Here is how I searched 11 crystals of space group C2/m for a bulk modulus of 316.1 GPa, within 7.0 GPa. The runs used PET-OMAD-S in UPET 0.3.1, one candidate at a time. These are the volumes per atom from earlier calculations, one per candidate.

| candidate | volume per atom (Å³) |
|---|---|
| VW2Si4Ge2 | 13.62 |
| YSc2N3 | 12.19 |
| ZrPtSn2S8 | 22.11 |
| Ag2Mo3 | 15.65 |
| Al6In | 17.59 |
| SnPb3Te2Se2 | 30.28 |
| TiMo3N4 | 9.71 |
| GeSn4PbSe6 | 25.85 |
| YScIn2N4 | 12.62 |
| Sc2Ga2InN5 | 10.80 |
| Y2Sc2AlN5 | 11.96 |

I chose by volume per atom. In earlier results for crystals of space group C2/m, crystals with a larger volume per atom mostly have a lower bulk modulus.

I started with Ag2Mo3, which gave 210.3 GPa.

The value was too low, so the next candidate needed a smaller volume per atom. TiMo3N4 has 9.71 Å³. Its result was 320.2 GPa.

That matches 316.1 GPa within the tolerance. This is the one. It took two runs.